The aim here is to find the pressure at which the mean nearest-neighbour distance of In2CuAg (Pmm2) reaches 2.69 Å, within 0.01 Å. The calculations use LDA in CP2K. Only the settings 0, 4, 8 and 16 GPa were available for the calculations.

Starting with 4 GPa, we get 2.76 Å.

The value so far is too high. Since pressure usually brings the atoms closer together, the next setting should lie on the side that corrects this, so we try 16 GPa, which gives 2.69 Å.

That is close enough to the target of 2.69 Å, and the search stops after two runs.